To see at which strain along [0001] under uniaxial stress SiC (R3m) attains a band gap of 2.851 eV, within 0.010 eV, we run a sequence of calculations with HSE06 in the unnamed code. For the structures themselves we relied on a previous relaxation with PBEsol. We should keep in mind that runs can only be made at the following settings: 0, +1.5, +3 and +4.5 %.

Starting at 0 %, we find 2.925 eV. With the first run at one end of the range and its value too high, there is only one direction left to search. +3 % comes next and yields 2.779 eV. If we draw a straight line through the last two points, it meets the target near +1.5 %. We take +1.5 %, the closest setting we have, and obtain 2.857 eV. That lies within the tolerance of the target, so the search ends here.

Set out in sequence, the runs just described are as follows.

| strain (%) | band gap (eV) |
|---|---|
| 0 | 2.925 |
| 3 | 2.779 |
| 1.5 | 2.857 |